Which of the films with (001) faces has the wanted electron affinity

Using GPAW with HSE06@PBE, we calculate the electron affinity of 13 films with (001) faces one at a time, until one reaches 2.8 eV within 0.2 eV. We take the crystal structures as relaxed earlier with r2SCAN. The table below summarizes the band gap of each candidate, taken from earlier calculations.

\begin{tabular}{lrrr}
\hline
candidate & crystal structure & film & band gap (eV) \\
\hline
Ag2CO3(001) & P2\_1/m & 14.8 Å & 2.1 \\
NaBF4(001) & Cmcm & 13.7 Å & 10.1 \\
Si3Sn(001) & Cmcm & 8.0 Å, H-capped & 1.8 \\
GeSnO4(001) & I4\_1/a & 8.0 Å & 3.0 \\
Si(001) & diamond & 6.8 Å, H-capped & 2.4 \\
SiGe2(001) & C2/c & 12.9 Å, H-capped & 1.5 \\
CsReO4(001) & I4\_1/amd & 11.0 Å & 5.9 \\
ZrGeO4(001) & I4\_1/a & 10.5 Å & 5.8 \\
RuSe2(001) & Pa-3 & 12.0 Å & 1.4 \\
PbS(001) & rock salt & 8.9 Å & 1.5 \\
NaH(001) & rock salt & 7.2 Å & 4.1 \\
RbF(001) & rock salt & 14.4 Å & 6.8 \\
GeO2(001) & P4\_12\_12 & 10.8 Å & 4.1 \\
\hline
\end{tabular}

For films with (001) faces, earlier results suggest a simple trend: the band gap and the electron affinity tend to move in opposite directions, so a larger band gap mostly means a smaller electron affinity. We let this trend guide the search. We start the search with NaBF4(001) and obtain 1.0 eV. We are below the target, and a crystal with a smaller band gap comes next: RbF(001), at 6.8 eV. Its result is 0.6 eV. The result for RbF(001) moved away from the target, against the rule of thumb, so the band gap is not all that counts. We continue the search. We are below the target, and a crystal with a smaller band gap comes next: GeSnO4(001), at 3.0 eV. Its result is 6.2 eV. From a linear estimate based on the last two runs, the target should lie at a band gap near 5.3 eV. The closest candidate left is ZrGeO4(001), with 5.8 eV. Its result is 2.9 eV. Since this falls within the tolerance, this crystal is the answer, found after four runs.